# Finding a crystal among crystals of two elements that has the wanted minimum direct gap

To find a minimum direct gap of 3.35 eV within 0.10 eV among 10 crystals of two elements, we calculated the candidates one at a time with PBE+D3(BJ) in CP2K. Before these calculations, all structures had been relaxed with r2SCAN.

For each candidate, the mean atomic mass is already available:

| candidate | mean atomic mass (u) |
|---|---|
| BaH2 (Pnma) | 46.4 |
| Mg3As2 (P4_2/nmc) | 44.6 |
| Cs2Te3 (Cmc2_1) | 129.7 |
| GeO2 (Pccn) | 34.9 |
| SiC (wurtzite) | 20.0 |
| CaH2 (Pnma) | 14.0 |
| BaH2 (P6_3/mmc) | 46.4 |
| InCl3 (R-3c) | 55.3 |
| CaH2 (rutile) | 14.0 |
| SiO2 (P6_222) | 20.0 |

Since earlier results for crystals of two elements show a higher mean atomic mass mostly going with a smaller minimum direct gap, the search follows that pattern when choosing candidates.

A first calculation for InCl3 gives a minimum direct gap of 2.02 eV.

Since that is too low, we pick SiO2, whose mean atomic mass is lower at 20.0 u. Its result is 5.88 eV.

A linear estimate from the last two results points to a mean atomic mass of about 43.1 u. The closest remaining candidate is Mg3As2, at 44.6 u, and it gives 1.20 eV.

From the last two results, a straight line suggests a mean atomic mass of roughly 33.3 u. We try GeO2 (34.9 u), the nearest remaining, and get 3.30 eV.

This crystal is the one we were after, and the search ends.